Searching among crystals that contain tin for a target volume per atom

Using r2SCAN+SOC in the unnamed plane-wave code, we calculate the volume per atom of 10 crystals that contain tin one at a time until one comes to 30.657 Å³, within 0.600 Å³. The mean atomic mass is already known for every candidate and is listed below.

| candidate | mean atomic mass (u) |
|---|---|
| SnTe (rock salt) | 123 |
| SiGe4Sn3 (P-43m) | 84 |
| Si2SnO6 (C222) | 30 |
| Al3Cu2Sn (Fmm2) | 54 |
| LiScAuSn (F-43m) | 92 |
| CdCu2SnTe4 (Aem2) | 109 |
| Ag3Sn (Pmmn) | 111 |
| Cs2SnI6 (Fm-3m) | 127 |
| CuSn (NiAs type) | 91 |
| AlCu2Sn3 (Fmm2) | 85 |

Among crystals that contain tin, a higher mean atomic mass has mostly gone together with a larger volume per atom in earlier results, and we use this to choose.

1. We start with CuSn, whose volume per atom comes out as 18.564 Å³.
2. Since this falls short, we choose a candidate with a higher mean atomic mass, namely Cs2SnI6 (127 u). Its result is 46.207 Å³.
3. From a straight line through the last two results, the target should lie at a mean atomic mass of about 107 u. Among the remaining crystals, CdCu2SnTe4 is closest with 109 u. Its result is 30.470 Å³.

Since the result lies within the tolerance, this is the crystal sought and no further candidates need checking.